The transverse speed of sound is calculated with SevenNet-l3i5 in SevenNet 0.13.0 for one candidate at a time, until one of 13 crystals that contain gold gives 1.80 km/s within 0.06 km/s. Values of mean nearest-neighbour distance already calculated for the candidates are collected in the following table.

```
candidate      structure  mean nearest-neighbour distance (Å)
Ag3AuSn4            Cmce                                 2.86
LaAlAu          P6_3/mmc                                 2.88
AuPt7              Fm-3m                                 2.83
Ag2Au6Sn            Imm2                                 2.94
InCoAu2             P3m1                                 2.76
TiCoAuMo            P4mm                                 2.63
Sr2AgAuO4           C2/m                                 2.19
CuAu3         Cu3Au type                                 2.87
Ga2Au       antifluorite                                 2.69
LaScAu2O4           C2/m                                 2.10
CuAu5Sn6           P-3m1                                 2.81
Al2AgAuO4           C2/m                                 1.98
Cu2AgAuSn4          P3m1                                 2.68
```

In choosing among the candidates, use is made of the observation that, for crystals that contain gold, a larger mean nearest-neighbour distance mostly goes with a lower transverse speed of sound.

1. Sr2AgAuO4 is calculated first, giving 2.06 km/s.
2. Since the value is too high, TiCoAuMo is calculated next for its larger mean nearest-neighbour distance of 2.63 Å. The result is 1.79 km/s.

The target of 1.80 km/s is met by TiCoAuMo at 1.79 km/s after two runs.